At which strain along [0001] under uniaxial stress does the mean nearest-neighbour distance of Zr3Hf2O10 (R-3m) come to 2.16 Å, within 0.01 Å? Calculations with PBE in VASP 6.6.1 answer this. Only the settings -3, -2, -1 and 0 % can be run.

A first calculation at 0 % returns 2.20 Å. Value so far: too high. Known behaviour: stretching a crystal usually moves its atoms apart. Next setting: −1 %, result 2.19 Å.

Correct direction, insufficient step. Next: −3 %. Result: 2.16 Å. The target of 2.16 Å is met within tolerance, and the search stops here.